Which of 12 crystals that contain germanium has a mean nearest-neighbour distance of 2.405 Å, within 0.030 Å, is determined with PBEsol in VASP, the mean nearest-neighbour distance being calculated for one candidate at a time.

Each candidate is listed below with its mean atomic mass, known in advance.

| candidate | mean atomic mass (u) |
|---|---|
| Ge2Sn2Te3Se (Cm) | 105.56 |
| Ni4Si3Ge (Amm2) | 48.96 |
| Hf3GeO8 (R-3) | 61.34 |
| Pt2SiGe (Pmc2_1) | 122.72 |
| SrGeCO (R3m) | 47.06 |
| Ca2SiGeSn2O10 (C2) | 36.14 |
| BaGe (Cmcm) | 104.98 |
| Si5Ge6Sn3 (R3m) | 66.60 |
| Si7GeSnC3 (Cm) | 35.33 |
| HfCo6Si2Ge4 (P-6m2) | 67.60 |
| Si3Ge4Sn (Pmm2) | 61.69 |
| Pt2SiGe (Pmma) | 122.72 |

For crystals that contain germanium, a higher mean atomic mass has mostly been found together with a larger mean nearest-neighbour distance. The next candidate is chosen on this basis. A mean nearest-neighbour distance of 2.826 Å is obtained for the first candidate, Ge2Sn2Te3Se. Too high a value is obtained, so the search moves to a lower mean atomic mass. For Si5Ge6Sn3, with 66.60 u, the result is 2.453 Å. The last two results, joined by a straight line, suggest a mean atomic mass of about 61.59 u. Among those left, Si3Ge4Sn (61.69 u) is closest, and it gives 2.423 Å. With this result, the search is concluded. This crystal meets the target.